The share of Nb replaced by V that gives NbB2 (P6/mmm) a chosen longitudinal speed of sound

The aim is to find the share of Nb replaced by V at which the longitudinal speed of sound of NbB2 (P6/mmm) reaches 10.3 km/s, within 0.1 km/s. Calculations with PBEsol in VASP 6.6.1 answer this. Calculations could be carried out at 0, 33.3, 66.7 and 100 % and at no other settings.

We begin at 33.3 %. The result is 9.6 km/s.

The target is higher than this. A second point at 0 % is taken to find the direction. It returns 9.2 km/s.

A straight line through the last two runs reaches the target at about 92 %. The nearest available setting is 100 %. It gives 11.1 km/s.

The last two runs suggest, on a straight line, a setting of about 58 %. The closest available choice is 66.7 %, which gives 10.2 km/s.

The result falls within the tolerance. In total, the search took four runs.

The runs described above are summarised here in the order in which they were performed.

| share replaced (%) | longitudinal speed of sound (km/s) |
|---|---|
| 33.3 | 9.6 |
| 0 | 9.2 |
| 100 | 11.1 |
| 66.7 | 10.2 |